Search over pressure for a wanted lattice parameter c of SiGe3C2 (P3m1)

For SiGe3C2 (P3m1), the pressure was sought at which the lattice parameter c equalled 11.4124 Å to within 0.0090 Å. The runs used rVV10 in the unnamed plane-wave code. The set of settings at which runs could be made was restricted to 0, 0.5, 1 and 2 GPa.

The search began at 0 GPa, which gave 11.5888 Å. Because pressure usually shortens the lattice parameters, a result that was too high indicated which side to search next. The workflow ran 1 GPa and obtained 11.4873 Å. A straight line through the last two runs reached the target at about 1.74 GPa. The nearest setting available was 2 GPa, which gave 11.4091 Å. This value was accepted as within the tolerance, which ended the search.

For reference, the runs described above are listed below in the order in which they were made.

```
pressure (GPa)    c (Å)
0               11.5888
1               11.4873
2               11.4091
```